The task is to find the pressure at which the density of Fe3Si (Fm-3m) reaches 7.68 g/cm³, to within 0.03 g/cm³. Calculations with PET-OMat-S in UPET 0.3.1 are used to answer it. Runs are limited to 0, 5, 10 and 20 GPa, and no intermediate settings are available.

The first run, at 0 GPa, gives 7.48 g/cm³. It is known that pressure raises the density. As the present value is too low, the next run uses 10 GPa, which returns 7.82 g/cm³. Drawing a straight line through the two most recent results puts the target near 5.9 GPa. At 5 GPa, the closest available setting, the result is 7.67 g/cm³. The value falls within tolerance, which concludes the search after three runs.